# Which shear strain between [11-20] and [0001] brings ZrAl4C4 (P-3m1) to the set mean nearest-neighbour distance

Goal: find the shear strain between [11-20] and [0001] at which the mean nearest-neighbour distance of ZrAl4C4 (P-3m1) reaches 2.0421 Å, within 0.0004 Å. Calculations with PET-OMat-S in UPET 0.3.1 answer this. Runs are possible only at 0, +1.5, +3 and +4.5 %.

Starting at 0 %: 2.0484 Å.

First run at an end of the range: too high. Remaining settings all lie on one side, and +1.5 % is next, with 2.0452 Å.

Following a straight line through the last two runs, about +3.0 % should hit the target. At +3 %, the nearest setting available, the result is 2.0423 Å.

Close enough to 2.0421 Å, and the search stops here.